Search for a target density among crystals of space group C2

Among 13 crystals of space group C2, a crystal with a density of 3.6 g/cm³, within 0.2 g/cm³, was sought by calculating the density of one candidate after another with MACE-MPA-0 in MACE. For all candidates, the mean atomic mass is known beforehand, as shown below.

```
candidate      mean atomic mass (u)
TiTaSi3Ge                     64.28
Ga5Sb3N2                      74.19
AlGa3InAs5                    72.56
HfSi2O6                       36.74
MgBe3Ge4P8                    36.85
LuYSc2Ta4O16                  55.57
TiSi2CO8                      20.34
LaTa2AlO8                     54.65
LuSc5Ta2O14                   44.80
Mg2SiSnAs4                    61.89
HfTiSi6O16                    27.12
ZrHf2Si2SnO12                 45.28
Mo3Si4Ge2                     60.61
```

Among crystals of space group C2, a higher mean atomic mass has in earlier results mostly gone with a higher density, which served as a guide in choosing the next candidate.

Starting with LaTa2AlO8, the calculation gives a density of 6.7 g/cm³.

As the value is above the target, HfTiSi6O16 is chosen next for its lower mean atomic mass of 27.12 u, and it gives 2.7 g/cm³.

A straight line through the last two results puts the target at a mean atomic mass of about 33.31 u. Of the remaining candidates, HfSi2O6 comes closest with 36.74 u, and it gives 3.7 g/cm³.

This crystal is therefore the one that was sought, and the search ended there.